# Finding the share of Cl replaced by Br at which In4N3Cl3 (Cm) reaches the wanted mean nearest-neighbour distance

We want to know at which share of Cl replaced by Br the mean nearest-neighbour distance of In4N3Cl3 (Cm) comes to 2.262 Å, give or take 0.002 Å. The calculations were done with PBEsol in VASP. I should say that runs are possible at 0, 33.3, 66.7 and 100 % and at nothing in between.

At 0 %, the first calculation gave 2.214 Å. The first run was at one end of the available settings, and its result came out too low. That leaves only the settings on one side, so the next run used 33.3 %, which gives 2.224 Å.

That is an improvement, but not yet enough, so the next setting was 100 %, further in the same direction. It gave 2.262 Å. That meets the target within the tolerance, so there was no need to go further. In all, the search used three runs.